Out of 13 crystals of space group R3m, we look for a crystal whose Debye temperature comes to 310.1 K, allowing 9.0 K. Its Debye temperature is computed candidate by candidate with MACE-MPA-0 in MACE.

The table below lists, for each candidate, the mean nearest-neighbour distance obtained in earlier calculations.

```
candidate,mean nearest-neighbour distance (Å)
Mg4Te2SeS,2.623
BaTiO3,2.058
Ti2Co7Mo4,2.468
GaInAs2,2.540
InTlP2,2.592
TaAlWC,2.308
Ni2CuRu,2.517
Ga2In5As7,2.601
YSc2Al2Sb5,2.905
AlGaSbP,2.459
Si9Ge5,2.389
Zr2HfNbN4,2.257
In2AsP,2.614
```

The choice of candidates is guided by what earlier results show for crystals of space group R3m, namely that those with a larger mean nearest-neighbour distance mostly have a lower Debye temperature.

1. We start with Si9Ge5, for which the calculation gives 436.4 K.
2. That result is too high, so a crystal with a larger mean nearest-neighbour distance comes next: Mg4Te2SeS, whose mean nearest-neighbour distance is 2.623 Å. It gives 237.8 K.
3. Drawing a straight line through the two latest results, we expect the target near a mean nearest-neighbour distance of 2.538 Å. The closest remaining candidate is GaInAs2 (2.540 Å), which yields 234.1 K.
4. Contrary to the rule of thumb, GaInAs2 takes us further from the target. The mean nearest-neighbour distance evidently does not decide everything, and we carry on. Since the value lies below the target, we turn to a crystal with a smaller mean nearest-neighbour distance, namely AlGaSbP with 2.459 Å, and obtain 303.8 K.

This is within the tolerance around the target of 310.1 K, so the crystal sought has been found.